Which of 12 crystals that contain antimony has a band gap of 2.44 eV, within 0.04 eV? I calculate the band gap with G0W0@PBE in VASP, one candidate at a time. All structures come from an earlier relaxation with PBEsol. I do not need to calculate the mean atomic mass. It is known for all candidates and listed here.

| candidate | structure | mean atomic mass (u) |
|---|---|---|
| AlIn4SbP4 | I-4 | 73.19 |
| Na2NbSbO6 | P4/mmm | 35.66 |
| AlGa2SbP2 | Cm | 58.36 |
| Ga4SbAs2P | P-42m | 72.68 |
| Na2LiSb | P6_3mc | 43.67 |
| Al2GaSb2As | Imm2 | 73.69 |
| MgSiSbN | P3m1 | 47.04 |
| NbRuSb | half-Heusler | 105.25 |
| ScPdSb | half-Heusler | 91.05 |
| Al3InSb4 | P-43m | 85.35 |
| Al2GaBSb4 | Pmm2 | 77.69 |
| CoSbS | P2_13 | 70.92 |

Within crystals that contain antimony, the earlier data show that a higher mean atomic mass usually means a smaller band gap. This guides which crystal I look at next. The first candidate is Al2GaBSb4. Its band gap comes out as 0.56 eV. The result lies below the target. Next I take Na2LiSb, with a lower mean atomic mass of 43.67 u, and obtain 1.37 eV. That is too low, so I turn to a crystal with a lower mean atomic mass: Na2NbSbO6, whose mean atomic mass is 35.66 u. It gives 2.43 eV. With this crystal I have found the one with 2.44 eV, after three runs in all.